### Search among crystals that contain yttrium for a given mean nearest-neighbour distance

The task is to find which of 15 crystals that contain yttrium has a mean nearest-neighbour distance of 2.319 Å, within 0.030 Å. The mean nearest-neighbour distance is calculated for one candidate at a time with PET-OMat-S in UPET 0.3.1. For all candidates, the mean atomic mass is available in advance. The values are as follows.

| candidate | structure | mean atomic mass (u) |
|---|---|---|
| Y4Se3 | R-3m | 84.6 |
| Y2Sc2AlN5 | Cm | 36.5 |
| YScGa2N4 | P4mm | 41.2 |
| YNiPb3 | Cmmm | 153.8 |
| YSc2Ga3N6 | Cm | 39.3 |
| YGaN2 | P4/mmm | 46.7 |
| Y2Pd2BiSb | R3m | 120.2 |
| LiY3Hg2Pd2 | R-3m | 111.0 |
| YC2 | P6/mmm | 37.6 |
| YCoGe5 | P4/mmm | 73.0 |
| BaYFe2O5 | P4/mmm | 46.4 |
| YAlInN3 | P3m1 | 45.5 |
| YHfN2 | P4/mmm | 73.9 |
| Y3Al5N8 | Cm | 32.1 |
| YSc2AlN4 | Cm | 32.7 |

For crystals that contain yttrium, previous results indicate that the mean nearest-neighbour distance is mostly larger when the mean atomic mass is higher. This is used to order the candidates. For YSc2Ga3N6, the first candidate, the calculation gave 2.079 Å. The result falls short of the target. The next candidate is therefore YHfN2, whose mean atomic mass is higher at 73.9 u. Its result was 2.345 Å. This identifies the crystal in question, and no further candidates were examined.